In this exercise we look among 11 crystals of space group P-6m2 that contain nitrogen for one with an elastic constant C11 of 575.3 GPa, within 6.0 GPa. The elastic constant C11 is calculated for one candidate at a time with r2SCAN in the unnamed plane-wave code.

The following table shows the formation energy for each candidate, as obtained in earlier calculations.

| candidate | formation energy (eV/atom) |
|---|---|
| Ta2MoN3 | −0.99 |
| HfTi2NbN4 | −1.68 |
| Zr2TiNbN4 | −1.69 |
| ZrHf3N4 | −1.88 |
| ZrNb2MoN4 | −1.15 |
| Zr3MoN4 | −1.41 |
| Ta3VN4 | −1.30 |
| TiTaN2 | −1.57 |
| Ta2NbCN2 | −1.02 |
| ZrTaNb2N4 | −1.42 |
| VW2N3 | −0.60 |

The choice of candidates is guided by earlier results for crystals of space group P-6m2 that contain nitrogen, in which a higher formation energy mostly comes with a higher elastic constant C11.

The calculation for ZrHf3N4, our first candidate, yields 542.3 GPa.

That falls short of the target, so we move to HfTi2NbN4, which has a higher formation energy of −1.68 eV/atom. The calculation gives 560.7 GPa.

A straight line through the last two results puts the target at a formation energy of about −1.52 eV/atom. Nearest remaining: TiTaN2 (−1.57 eV/atom), which gives 619.2 GPa.

The results collected so far, read together with the rule behind the search, place the formation energy of the wanted crystal between −1.68 eV/atom and −1.57 eV/atom. Since no candidate that remains untried has a formation energy in that interval, the search stops here. The nearest value came from HfTi2NbN4, which gave 560.7 GPa.